Search over strain along [001] under uniaxial stress for a target isotopically pure lattice thermal conductivity at 300 K in ZnSe (zinc blende)

For ZnSe (zinc blende), the strain along [001] under uniaxial stress was sought at which the isotopically pure lattice thermal conductivity at 300 K equals 16.65 W/(m K) to within 0.04 W/(m K), using UPET with PET-OMat-S. Runs can be carried out at -2, -1, 0, +1 and +2 % and at no other settings.

An initial calculation at 0 % resulted in 16.47 W/(m K). Being below the target, this value calls for a second run to show which way to go. At +1 %, 16.09 W/(m K) was obtained. The last step went the wrong way, so the next run was placed on the other side, at -2 %. It gave 16.66 W/(m K). The target of 16.65 W/(m K) is thereby met within the tolerance, and the search was stopped.

The following table collects every run described in this section, ordered as they were made.

| strain (%) | lattice thermal conductivity at 300 K, single isotopes (W/(m K)) |
|---|---|
| 0 | 16.47 |
| 1 | 16.09 |
| -2 | 16.66 |